Finding the share of Se replaced by S that gives Sc2Ge2Se5 (P-3m1) a chosen lattice parameter c

Our task is to find the share of Se replaced by S at which Sc2Ge2Se5 (P-3m1) has a lattice parameter c of 15.938 Å, within 0.040 Å. Calculations with rev-vdW-DF2, run in VASP, will answer it. Only the settings 0, 40, 60, 80 and 100 % are open to calculation, and no values in between can be tried.

At 80 %, the starting point, the result is 15.333 Å.

This is too low, and a single run does not tell us which way to go. A second run at 60 % gives 15.463 Å.

We moved in the right direction, but too little. The next run, further on at 40 %, gives 15.640 Å.

A linear estimate from the last two runs puts the target near 6 %. The nearest setting we can use is 0 %, and it gives 15.917 Å.

That is close enough to the target of 15.938 Å, so we stop.

All of these runs are gathered in the table that follows, listed in the order in which they were done.

```
share replaced (%)   c (Å)
80                  15.333
60                  15.463
40                  15.640
0                   15.917
```